We calculate the volume per atom of MgZn3O4 (Pm) with MACE-MPA-0 in MACE at several values of the pressure, and stop when it reaches 11.987 Å³ within 0.030 Å³. We restrict the search to 0, 2, 4, 6 and 8 GPa, since the setup allows runs at these settings only.

We start at 0 GPa and get 12.337 Å³. The last run leaves the value too high. It is known that pressure lowers the volume per atom. Accordingly, the next run takes 4 GPa, giving 11.985 Å³.

The result matches 11.987 Å³ within the tolerance, and the search stops after two runs. By interpolation, the setting for exactly 11.987 Å³ is about 3.98 GPa.